For 8 crystals that contain phosphorus, the mean nearest-neighbour distance is computed one by one with SevenNet-l3i5+D3(BJ) using SevenNet 0.13.0, until a value of 1.704 Å within 0.030 Å is found. The candidates are listed below together with their known mean atomic mass.

```
candidate	structure	mean atomic mass (u)
Al2AsPO8	P222	24
InCuP2Se6	P-31c	71
SiPbP2	P3m1	74
Zn2PBr	P3m1	60
ScPdP	half-Heusler	61
Al2BiPO8	P222	35
Al2SbPO8	P222	28
InP	zinc blende	73
```

The choice is guided by earlier results for crystals that contain phosphorus, in which the mean nearest-neighbour distance is mostly larger where the mean atomic mass is higher.

A first calculation is made for Zn2PBr, giving 2.376 Å. The value exceeds the target. Next, Al2AsPO8 is chosen for its lower mean atomic mass (24 u), and 1.682 Å is obtained. This crystal is accordingly taken as the one that was looked for, and no further crystals are examined.